We have 12 crystals of space group Cm and want one with a minimum direct gap of 1.65 eV, within 0.10 eV. The minimum direct gap is calculated for one candidate at a time, with r2SCAN+rVV10 using the unnamed code.

Each candidate's mean atomic mass is known in advance. The values are as follows.

```
candidate      mean atomic mass (u)
Ge2Sb4Te7Se                     115
WMoTe4                          132
MgCd5S6                          65
AgCNO                            37
Ta2NiP3F3                        63
La3YO6                           60
LaScTa2S8                        67
CuCNO                            26
Hf4Se3S5                         93
NaLi2Sc3N3Cl3                    27
In2SeS                           85
Ga3Tl3TeSe5                     112
```

Among crystals of space group Cm, earlier results show a general pattern: where the mean atomic mass is higher, the minimum direct gap is mostly smaller. This helps guide the search. The first candidate is In2SeS, with a minimum direct gap of 1.03 eV. That is too low, so the next candidate should have a lower mean atomic mass: LaScTa2S8, at 67 u. It gives 1.09 eV. As the value falls short of the target, a crystal with a lower mean atomic mass is chosen next. This is La3YO6, at 60 u, and the result is 4.32 eV. A straight line through the last two results puts the target at a mean atomic mass of about 66 u. Of the remaining candidates, MgCd5S6 comes nearest, with 65 u, and gives 1.87 eV. After four runs, it is worth taking stock. The rule behind the search, together with the values computed so far, places the wanted mean atomic mass between 65 u and 67 u. None of the candidates left to try has a value in that interval, so the search stops at this point. Of the crystals computed, MgCd5S6 came closest, at 1.87 eV.